The target is a band gap of 2.722 eV within 0.100 eV. Candidates are 15 crystals that contain bismuth, calculated successively with PBEsol in ABINIT. The formation energy of each candidate is known from earlier calculations, as listed below.

| candidate | formation energy (eV/atom) |
|---|---|
| NaTiSnBiO6 (R3) | -2.02 |
| NbBiO2 (R-3m) | -1.58 |
| BiSbSe3 (C2/m) | 0.00 |
| Ca3BiCl3 (Pm-3m) | -1.83 |
| LiHfTiBiO6 (R3) | -2.61 |
| GaIn2BiO6 (R3) | -1.55 |
| Na2NbBiO6 (R3) | -1.82 |
| Y3BiS2O4 (Amm2) | -2.62 |
| LiCu4BiO4 (C2) | -0.82 |
| B3BiO6 (C2) | -2.20 |
| Al3BiO6 (Cm) | -2.37 |
| NbVBi2O8 (I-4m2) | -2.04 |
| K2AuBiI6 (Fm-3m) | -0.89 |
| BiSbS3 (C2/m) | 0.13 |
| Au2SnBi (P-6m2) | -0.12 |

The choice is guided by earlier results for crystals that contain bismuth: those with a higher formation energy mostly have a smaller band gap.

We start with NaTiSnBiO6, whose band gap comes out as 2.304 eV. Since the value lies below the target, we turn to B3BiO6, whose formation energy is lower at -2.20 eV/atom. It gives 3.855 eV. Linear estimation suggests a formation energy of about -2.07 eV/atom. Among those left, NbVBi2O8 (-2.04 eV/atom) is closest, with a result of 2.695 eV. This is the crystal sought, found after three runs.